The task here is to find, among 10 crystals of space group R3m that contain arsenic, a crystal whose maximum zone-centre phonon frequency without LO shift is 365 cm⁻¹ within 20 cm⁻¹. Each candidate is calculated in turn with PET-MAD-S 1.6 in UPET 0.3.1.

We begin from the bulk modulus of the candidates, taken from earlier calculations and given in the table that follows.

| candidate | bulk modulus (GPa) |
|---|---|
| AlGa2In2As5 | 60.7 |
| BaAsH | 33.5 |
| Al2InBAs4 | 71.1 |
| Al3In2As3P2 | 66.3 |
| Al3Ga2AsP4 | 76.6 |
| In5SbAsP3 | 57.9 |
| ZnCdAsI | 28.9 |
| Ga5SbAsP3 | 67.9 |
| AlB4As2P3 | 121.9 |
| Al5SbAsP3 | 70.3 |

Among crystals of space group R3m that contain arsenic, a higher bulk modulus mostly goes with a higher maximum zone-centre phonon frequency without LO shift, as earlier results show. This tells us which candidates to try first.

The first candidate is Al2InBAs4. Its maximum zone-centre phonon frequency without LO shift is 624 cm⁻¹. We are above the target, so a crystal with a lower bulk modulus comes next. For In5SbAsP3, with 57.9 GPa, the value is 326 cm⁻¹. A straight line through the last two results puts the target at a bulk modulus of about 59.6 GPa. Of the candidates left, AlGa2In2As5 comes nearest, at 60.7 GPa, and it gives 370 cm⁻¹. This crystal therefore meets the target of 365 cm⁻¹ within the tolerance, and the search ends after three runs.